Search of crystals that contain bismuth for a given volume per atom

Which of 11 crystals that contain bismuth has a volume per atom of 16.2 Å³, within 0.7 Å³? The volume per atom is calculated with MACE-MPA-0 in MACE, one candidate at a time.

The mean atomic mass of each candidate is already known:

\begin{tabular}{lr}
\hline
candidate & mean atomic mass (u) \\
\hline
LuAl2BiO6 (R3) & 53.39 \\
Ta2Fe2BiSb (P-4m2) & 134.05 \\
BaFe2BiP (I4mm) & 97.79 \\
CsRbAgBiCl6 (F-43m) & 74.79 \\
Al2BiAs (P-4m2) & 84.47 \\
LaYScBiO6 (Pm) & 57.77 \\
SnPbBi2Cl2O4 (Amm2) & 87.88 \\
Sr4BiSb (Cmmm) & 113.54 \\
Ba2TaBiSe6 (Fm-3m) & 113.84 \\
TiFeBi2O6 (Amm2) & 61.77 \\
Mg2BiBr (R-3m) & 84.37 \\
\hline
\end{tabular}

The choice is guided by earlier results for crystals that contain bismuth: where the mean atomic mass is higher, the volume per atom is mostly larger as well.

The search starts with Ta2Fe2BiSb, whose volume per atom comes out as 17.5 Å³.

Too high, hence a lower mean atomic mass. Ba2TaBiSe6, at 113.84 u, gives 31.6 Å³.

The result for Ba2TaBiSe6 moved away from the target, against the rule of thumb, so mean atomic mass is not all that counts. The search goes on. To bring the value down, TiFeBi2O6 with a lower mean atomic mass (61.77 u) is calculated next: 16.0 Å³.

The result is within the tolerance, and this crystal is the one sought.